This section looks for a band gap of 1.851 eV among 14 crystals of space group P3m1, with a tolerance of 0.100 eV. Calculations use HSE06@PBE in GPAW 26.7.0 and are done one by one. The crystal structures were relaxed beforehand with r2SCAN. Known values of the mean atomic mass for all candidates:

```
candidate,mean atomic mass (u)
NaAgBr2,72.67
Zn5PbS6,60.54
Al2Ga4As3P3,54.21
ZnCd2TeSe2,95.96
Si7SnC8,25.71
Al2GaAsP2,43.43
MgCd2HgS4,72.24
Cd7HgSe8,101.20
Zr2Si3C5,32.68
Al2Ga3InP6,46.98
Zn5PbSe6,83.99
Zn5PbTe6,108.31
LaYO3,55.16
Zn4SiGeO8,35.02
```

Earlier results for crystals of space group P3m1 show that those with a higher mean atomic mass mostly have a smaller band gap. This guides the choice. We start with Zr2Si3C5, which gives 1.676 eV. The result falls short of the target. We move to Si7SnC8, with a lower mean atomic mass of 25.71 u, and get 1.763 eV. This is the crystal sought. The search ends after two runs.